This entry records the search for the biaxial strain in the (110) plane at which the maximum zone-centre phonon frequency without LO shift of CsPbBr2Cl (P4/mmm) reaches 133.9 cm⁻¹, within 3.0 cm⁻¹. Each run is an LDA calculation performed in VASP. Calculations are available only at the following settings: -2, -1, 0, +1 and +2 %.

Starting at 0 %, the value obtained is 152.6 cm⁻¹. The result lies above the target. To establish the direction of the trend, a second run is performed at +1 %, with the result 135.7 cm⁻¹. With this result inside the tolerance, the search is complete after two runs.